# Searching crystals of space group R3m that contain tellurium for a given minimum direct gap

Among 11 crystals of space group R3m that contain tellurium, I searched for a minimum direct gap of 0.266 eV within 0.030 eV, running rev-vdW-DF2 in VASP for one candidate at a time.

The formation energy of each candidate is known from earlier calculations:

| candidate | formation energy (eV/atom) |
|---|---|
| Sb2TeO2 | -0.6494 |
| ScSnBiTe4 | -0.5869 |
| Bi2TeO2 | -0.7530 |
| Al2TeSe | -0.5261 |
| As2TeO2 | -0.4170 |
| Sc3BiTe4Se2 | -1.0771 |
| GeSb2Te4 | -0.1114 |
| Ga2TeS | -0.4611 |
| Ga2TeSe | -0.4187 |
| Mg4SnTeSe4 | -1.0325 |
| ZnSnTe2 | -0.2322 |

The choice is guided by earlier results for crystals of space group R3m that contain tellurium, where a higher formation energy mostly came with a smaller minimum direct gap.

1. The first run, for Ga2TeS, gives 0.592 eV.
2. Too high. Moving to a higher formation energy, I ran GeSb2Te4 (formation energy -0.1114 eV/atom) and got 0.251 eV.

This crystal meets the target within the tolerance. Total: two runs.